**A target degree of spin polarisation near the Fermi level among crystals that contain germanium**

The task is to find, among 10 crystals that contain germanium, one whose degree of spin polarisation near the Fermi level is 15.6 %, within 2.0 %. Candidates are calculated one after another with PW91 in GPAW. The crystal structures had been relaxed with PBEsol before these calculations. Here are the candidates with their known mean atomic masses:

```
candidate    structure  mean atomic mass (u)
CrFeIr4Ge2        R-3m                127.75
Co6GeSnC2       P4/mmm                 56.90
Mn6GeSnC2       P4/mmm                 54.50
Hf3Co3SiGe2      P-62m                 98.40
Ti3Co3SiGe2      P-62m                 54.86
ScFeGe           P-62m                 57.81
Fe2Co4GePb      P4/mmm                 78.41
VGeSn             Fdd2                 80.76
CrFeRh4Ge2        R-3m                 83.09
MgFeGe           P-62m                 50.93
```

Earlier results for crystals that contain germanium point to a trend. A higher mean atomic mass mostly comes with a lower degree of spin polarisation near the Fermi level, so we pick candidates accordingly.

First up is Mn6GeSnC2, which gives 39.8 %. The last value is too high. A higher mean atomic mass points to CrFeRh4Ge2, at 83.09 u, which gives 15.7 %. That matches the target within the tolerance. This crystal is the one we were looking for.